**Looking through indium-doped crystals for a wanted change in volume per atom**

Using MACE-MPA-0 in MACE 0.3.16, calculate the change in volume per atom of 11 indium-doped crystals one by one until one comes to 3.51 % within 0.10 %. The candidates and their distances to the site's neighbours, known from earlier runs:

```
candidate,crystal structure,defect,mean distance to neighbours (Å)
MgSiN2,P3m1,"In-doped, cell of 36 atoms",2.101
CoNiSi4,P4/nmm,"In-doped, cell of 48 atoms",2.507
Si3Ge3N8,Cc,"In-doped, cell of 28 atoms",2.077
ZrHfSi2,P2_1/m,"In-doped, cell of 32 atoms",2.813
PtSnSe4,Imma,"In-doped, cell of 24 atoms",2.801
CdSiTeC,R3m,"In-doped, cell of 28 atoms",2.252
HfO2,P4_2/nmc,"In-doped, cell of 24 atoms",2.153
Mg2SeS,R3m,"In-doped, cell of 28 atoms",2.625
PbTiO3,I4/m,"In-doped, cell of 40 atoms",2.212
Al2GaN3,Pm,"In-doped, cell of 24 atoms",2.109
ZrSiO4,I4_1/a,"In-doped, cell of 60 atoms",2.041
```

Within indium-doped crystals, earlier results suggest that a larger distance to the site's neighbours mostly means a smaller change in volume per atom. Candidates picked with that in mind. Started with In-doped CoNiSi4. Its change in volume per atom comes out at 1.33 %. Going to a smaller distance to the site's neighbours because the value is too low: In-doped Si3Ge3N8, distance to the site's neighbours 2.077 Å, result 3.53 %. This crystal meets the target of 3.51 %. Search ended after two runs.